Which of 9 crystals of space group Im-3m has a density of 3.98 g/cm³, within 0.50 g/cm³? To answer this, the density was calculated for one candidate at a time with PBE in VASP 6.6.1. For each candidate, the known mean atomic mass is given in the following table.

```
candidate  mean atomic mass (u)
Na4Au                     57.79
Li4In                     28.52
BiS4                      67.44
Pt4As                    171.05
AgOs4                    173.76
RuSi4                     42.68
Na4Sb                     42.74
NbAg4                    104.88
Al3HgF4                   44.69
```

Since, for crystals of space group Im-3m, a higher mean atomic mass has mostly been found together with a higher density, this trend served as a guide for the choice. The search opens with Pt4As, whose density comes out at 15.62 g/cm³. As the value is above the target, Al3HgF4 is chosen next for its lower mean atomic mass of 44.69 u, and it gives 4.74 g/cm³. Next, RuSi4 is chosen, since its mean atomic mass of 42.68 u lies nearest to 35.86 u, where a straight line through the last two results meets the target. It gives 4.21 g/cm³. This crystal is therefore the one sought, and the search ends here.